The aim here is to find the pressure at which Au (fcc) attains a Debye temperature of 180 K, to within 2 K. The answer comes from calculations with PBEsol, run in Quantum ESPRESSO. Within this study, a crystal can be computed at 0, 3, 6 and 12 GPa only.

A first calculation at 0 GPa yields 149 K. With the extreme setting of the first run giving too low a result, every remaining candidate lay on a single side of it. Of these, 6 GPa was tried next, and the calculation returned 165 K. Drawing a straight line through the last two points places the target near 11.6 GPa. The run is made at 12 GPa, the nearest possible setting, and returns 179 K. That is close enough to the target of 180 K, so the search stops after three runs.